Finding the biaxial strain in the (111) plane that gives Rb2WCl6 (Fm-3m) a chosen density

At which biaxial strain in the (111) plane does the density of Rb2WCl6 (Fm-3m) reach 4.10 g/cm³, to within 0.01 g/cm³? Calculations with PBEsol in GPAW 26.7.0 are used to find out. The choice of settings is limited to -3, -2, -1 and 0 %, and no further values can be calculated.

We begin at 0 %, which gives 3.99 g/cm³. The current value is too low. It is known that stretching a crystal usually lowers its density, so the appropriate next step is −2 %, for which the value is 4.10 g/cm³. That is close enough to the target to count, and the search ends here.